The task is to find the pressure that gives NbMoSeS3 (P3m1) a lattice parameter c of 23.433 Å. The result may differ from the target by 0.070 Å. Each run uses r2SCAN+D3(BJ) in VASP. Calculations are available only at 0, 1.5, 3 and 6 GPa.

The first run is at 1.5 GPa. It gives 24.250 Å. The last value was too high. It is known that pressure usually shortens the lattice parameters. We therefore try 3 GPa. With this setting the result is 23.908 Å. A linear estimate from the last two runs puts the target near 5.1 GPa. The closest setting that can be used is 6 GPa. The run there gives 23.416 Å. This value is close enough to 23.433 Å. The search ends after three runs.